**Which of the crystals of space group P2 has the wanted density?**

Which of 11 crystals of space group P2 has a density of 5.115 g/cm³, within 0.100 g/cm³? We calculate the density with MACE-MPA-0 in MACE 0.3.16, one candidate at a time. The mean atomic mass of each candidate is already known and is listed below.

| candidate | mean atomic mass (u) |
|---|---|
| Zr3SiGe2O12 | 35.5 |
| LaLuTa2O8 | 67.0 |
| HfTi3O8 | 37.5 |
| ZrHfSn2O8 | 52.9 |
| SiGePbO6 | 44.9 |
| TiTaVSi6 | 49.8 |
| Zr3HfO8 | 48.3 |
| HfTiV2O8 | 38.0 |
| LaYTa2O8 | 59.8 |
| ZrTiMoSi6 | 44.8 |
| ZrTaSi4 | 64.1 |

We can use a trend from earlier results for crystals of space group P2: those with a higher mean atomic mass mostly show a higher density. The first candidate is Zr3HfO8, and its density comes out as 6.245 g/cm³. Because the last result is too high, the next choice is HfTiV2O8, a crystal with a lower mean atomic mass (38.0 u). It gives 5.121 g/cm³. This crystal meets the target within the tolerance, and no further candidates need to be checked.